## The biaxial strain in the (100) plane that gives Ga5In2As7 (Cm) a chosen band gap

This entry finds the biaxial strain in the (100) plane at which the band gap of Ga5In2As7 (Cm) reaches 0.56 eV, within 0.02 eV. Calculations with r2SCAN in VASP 6.6.1 supply each value. Only the settings -2.4, -1.2, 0, +1.2 and +2.4 % are available for this search.

The first run, at -2.4 %, gives 0.61 eV. The first result, from a setting at the end of the range, lies above the target. The remaining settings all lie on one side, and the search picks 0 % from them. This run returns 0.51 eV.

The last two runs, joined by a straight line, point to about -1.2 %. The search takes -1.2 %, the nearest available, and obtains 0.57 eV. This meets the target of 0.56 eV within the tolerance, so no further run follows.

All runs appear below in the sequence in which they were carried out.

```
strain (%)  band gap (eV)
-2.4                 0.61
0                    0.51
-1.2                 0.57
```